This search goes through 13 crystals that contain strontium one at a time, calculating the elastic constant C33 with PBEsol in VASP, until one reaches 53 GPa within 5 GPa.

From earlier calculations, the candidates have the following formation energies:

```
candidate	structure	formation energy (eV/atom)
SrMg2Si2	P-3m1	-0.07
BaSrHgAs2	P3m1	-0.80
SrAs2C	R-3m	0.27
SrCdF4	P4/nmm	-3.05
SrAlSiH	P3m1	-0.47
SrGe2	CdI2 type	-0.54
Sr2NiCuSb2	P-6m2	-0.67
SrCrO4	I4_1/amd	-2.47
SrPd2As2	I4/mmm	-0.79
SrZnNF	P4/nmm	-1.61
SrAg2S2	P-3m1	-0.91
SrAlS2F	P4/mmm	-2.09
SrMg2N2	P4mm	-0.72
```

Among earlier results for crystals that contain strontium, those with a higher formation energy mostly have a lower elastic constant C33, which guides the choice here.

First up is SrPd2As2: its elastic constant C33 comes out at 141 GPa.

The result is above the target, so we moved to SrMg2Si2, whose formation energy is higher at -0.07 eV/atom. It gives 51 GPa.

This meets the target of 53 GPa, so it is the crystal in question.